We used Quantum ESPRESSO with PBEsol to work out which biaxial strain in the (0001) plane gave V2InC (P6_3/mmc) an in-plane stress of −5.53 GPa, allowing 0.90 GPa either way. Only the settings -3, -1.5, +1.5 and +3 % are admissible for the calculations.

Our first try was at +1.5 %, which came out at 4.62 GPa.

Since more stretching needs more tensile stress, and our value was too high, we went to −1.5 % next. It came out at −5.62 GPa. This result was close enough to the target of −5.53 GPa, and the search ended after two runs.